Calculations with LDA in SIESTA are used to track down the share of S replaced by Te at which the density of Zn4SeS3 (Amm2) comes to 5.9 g/cm³, allowing a margin of 0.1 g/cm³. Because runs can only be performed at 0, 33.3, 66.7 and 100 %, the question comes down to choosing among these settings.

The search begins at 66.7 %, where the result is 5.6 g/cm³. This result is below the target, and one run alone cannot show which way the setting should move, so the next run is made at 0 %, giving 4.7 g/cm³.

A straight line through the last two runs reaches the target at about 89 %. The nearest available setting is 100 %, which gives 5.9 g/cm³. That falls inside the tolerance, which brings the search to a close.